### Biaxial strain in the (110) plane as a means of setting the strain normal to the plane of SrSi2 (I4_1/amd)

Using SIESTA with RPBE, we determine the biaxial strain in the (110) plane at which the strain normal to the plane of SrSi2 (I4_1/amd) comes to -1.45 %, allowing a tolerance of 0.20 %. Runs are limited to -3, -1.5, +1.5 and +3 %, and no intermediate settings are available.

A first calculation is made at -3 % and gives 1.91 %. So far the value is too high. It is known that a crystal that is stretched in a plane usually gets thinner across it. The search therefore moves to -1.5 %, which gives 0.85 %.

From the last two runs, a linear estimate puts the target at roughly +1.8 %. The run at +1.5 %, the nearest available setting, gives -0.74 %. The last two results define a straight line that meets the target at about +2.8 %. At +3 %, the nearest setting available, the value is -1.35 %. This lies within the tolerance, and the search is complete after four runs in total.